## Crystals that contain rubidium: search by band gap

The task is to find, among 9 crystals that contain rubidium, one with a band gap within 0.2 eV of 3.4 eV. Each candidate requires a separate HSE06 calculation in VASP. Before the calculations reported here, each structure was relaxed using PBE. For every candidate the mean atomic mass is available in advance:

| candidate | structure | mean atomic mass (u) |
|---|---|---|
| RbKCd2F6 | Fm-3m | 46.34 |
| RbYS2 | R-3m | 59.62 |
| CsRbMg2Cl6 | P-6m2 | 47.97 |
| RbNaMg2F6 | P4/mmm | 27.11 |
| RbKHfCl6 | F-43m | 57.31 |
| Rb2InAuBr6 | Fm-3m | 96.22 |
| RbMg2AsS | I-4m2 | 48.21 |
| Rb3TiF7 | P4/mbm | 39.75 |
| Rb2Hf2O5 | P4/mmm | 67.55 |

The choice is guided by earlier results for crystals that contain rubidium, in which a higher mean atomic mass was mostly accompanied by a smaller band gap.

The first candidate is RbKCd2F6, with a band gap of 5.1 eV. The value is above the target, which calls for a higher mean atomic mass. RbYS2, at 59.62 u, gives 3.3 eV. This is the crystal sought. The search is complete after two runs.